### Selection of a crystal with a given formation energy from crystals of space group R32

Objective: identify which of 11 crystals of space group R32 has a formation energy of -1.37 eV/atom, within 0.20 eV/atom. The formation energy is calculated for one candidate at a time with vdW-DF-cx in SIESTA. Values of volume per atom for all candidates are available from earlier calculations and are given in the table.

```
candidate  volume per atom (Å³)
AlGaO3                     9.34
Si5Sn                     18.07
YScO3                     12.96
YInO3                     13.88
Au5Sn                     18.07
YAlO3                     11.47
LaYAl2O6                  10.61
LuYO3                     14.00
In5Sn                     26.92
AlInO3                    10.83
Sc2H3Br3                  15.96
```

Selection rule, valid for crystals of space group R32: a larger volume per atom mostly indicates a higher formation energy, according to earlier results.

Candidate 1: AlGaO3. Calculated formation energy: -2.59 eV/atom. Below target. Selecting a larger volume per atom: YScO3, volume per atom 12.96 Å³, result -3.79 eV/atom. Contrary to the guiding assumption, YScO3 gives a value further from the target. Volume per atom alone does not account for the result. Further candidates are calculated. Since the value falls short of the target, the search moves to a larger volume per atom. Si5Sn, at 18.07 Å³, gives 0.40 eV/atom. From a linear estimate, the target corresponds to a volume per atom near 15.91 Å³. Sc2H3Br3, with 15.96 Å³, is the nearest remaining choice and gives -1.35 eV/atom. This crystal meets the criterion, which concludes the search.